# Crystals of space group C2 that contain sulfur screened for a given Young's modulus

The task was to find which of 8 crystals of space group C2 that contain sulfur had a Young's modulus of 79 GPa, within 2 GPa. The Young's modulus was calculated with PET-MAD-S 1.6 in UPET for one candidate at a time.

Before the search began, we collected the formation energy of each candidate from earlier calculations, as shown in the table.

```
candidate    formation energy (eV/atom)
In2Cu2SeS3                       −0.632
In2Au2SeS3                       −0.446
Ga2Cu2TeS3                       −0.606
GaIn3Cd2S8                       −0.788
In2Ag2SeS3                       −0.575
Al2In2Se5S                       −0.792
ZnAlInTe2S2                      −0.771
CuAg5As2S8                       −0.186
```

Earlier results for crystals of space group C2 that contain sulfur showed that those with a higher formation energy mostly had a lower Young's modulus, and this guided the choice of candidates.

First, ZnAlInTe2S2 was calculated, giving a Young's modulus of 53 GPa. The value fell short of the target, so the search turned to a crystal with a lower formation energy, Al2In2Se5S at −0.792 eV/atom. The result was 78 GPa. That result matched 79 GPa within the tolerance, so the search stopped after two runs.